### Finding the strain along [1-100] under uniaxial stress that gives ScInCu2O4 (P-3m1) the wanted volume per atom

Question: which strain along [1-100] under uniaxial stress brings the volume per atom of ScInCu2O4 (P-3m1) to 13.74 Å³, within 0.01 Å³? We use PBE calculations in VASP to find out. Pick the setting from this list: -2, -1, 0, +1 and +2 %. Other values cannot be run.

We start at +2 %. The result is 13.82 Å³. So far the result is too high. We use a known fact here: stretching a crystal usually gives it more volume. This points to 0 %, which gives 13.67 Å³. A straight line through the last two points crosses the target near +0.9 %. The closest setting we can run is +1 %. It gives 13.74 Å³. This lies within the tolerance. The search took three runs.

For reference, the table below lists the runs in the order in which they were carried out.

| strain (%) | volume per atom (Å³) |
|---|---|
| 2 | 13.82 |
| 0 | 13.67 |
| 1 | 13.74 |